Calculations with PBEsol in Quantum ESPRESSO 7.5 are used to find out at which pressure the phonon-limited hole mobility at 300 K of GaP (zinc blende) equals 249.33 cm²/(V s), to within 0.80 cm²/(V s). The mobility also draws on other calculations: HSE06 bands from VASP, and GGA electron–phonon couplings from Quantum ESPRESSO. Only the settings 0, 0.5, 1 and 1.5 GPa can be computed.

The first run, at 0 GPa, gives 239.35 cm²/(V s). Because the first run was made at an extreme setting and came out too low, every remaining choice lies on one side of it. The workflow therefore moves to 0.5 GPa, and this run returns 244.07 cm²/(V s). A straight line through the last two runs reaches the target at about 1.06 GPa. The nearest available setting is 1 GPa, which gives 249.61 cm²/(V s). The search is complete after three runs, because this value is within the tolerance.

Each run mentioned above is summarised in the table that follows, in the order it was made.

```
pressure (GPa),hole mobility at 300 K (cm²/(V s))
0,239.35
0.5,244.07
1,249.61
```